This search goes through 12 crystals that contain germanium to find a density of 4.71 g/cm³, within 0.10 g/cm³. One candidate is calculated at a time, using LAK in VASP. The candidates and their known mean atomic masses are as follows.

```json
[
  {"candidate": "MgGeN2", "structure": "P3m1", "mean atomic mass (u)": 31},
  {"candidate": "SiGe2C", "structure": "P3m1", "mean atomic mass (u)": 46},
  {"candidate": "GeSn", "structure": "NiAs type", "mean atomic mass (u)": 96},
  {"candidate": "Mo3Ge", "structure": "Pm-3n", "mean atomic mass (u)": 90},
  {"candidate": "Si3Ge", "structure": "P3m1", "mean atomic mass (u)": 39},
  {"candidate": "GeO2", "structure": "P3_221", "mean atomic mass (u)": 35},
  {"candidate": "SiGe2", "structure": "P-3m1", "mean atomic mass (u)": 58},
  {"candidate": "SiGeSn2", "structure": "C2/m", "mean atomic mass (u)": 85},
  {"candidate": "ZnCu2GeS4", "structure": "I-42m", "mean atomic mass (u)": 49},
  {"candidate": "GeSn2P4", "structure": "P2_1/m", "mean atomic mass (u)": 62},
  {"candidate": "Si5Ge4Sn", "structure": "R3m", "mean atomic mass (u)": 55},
  {"candidate": "HfGeO3", "structure": "R3m", "mean atomic mass (u)": 60}
]
```

The search relies on a trend seen in earlier results for crystals that contain germanium. Those with a higher mean atomic mass mostly have a higher density. Si3Ge is calculated first. The result is 3.07 g/cm³. That is too low, so the next candidate has a higher mean atomic mass: SiGe2, with 58 u. It gives 4.20 g/cm³. Joining the last two results by a straight line suggests a mean atomic mass of about 67 u. GeSn2P4, at 62 u, is the nearest remaining candidate and gives 3.61 g/cm³. Contrary to the rule of thumb, GeSn2P4 takes the value away from the target. So the mean atomic mass does not settle everything. The search proceeds. Since the value is too low, Mo3Ge is chosen next for its higher mean atomic mass, 90 u. It gives 9.59 g/cm³. Since the value is too high, SiGeSn2 is chosen next for its lower mean atomic mass, 85 u. It gives 4.77 g/cm³. The result meets the target value 4.71 g/cm³. This crystal is the one sought, found after five runs.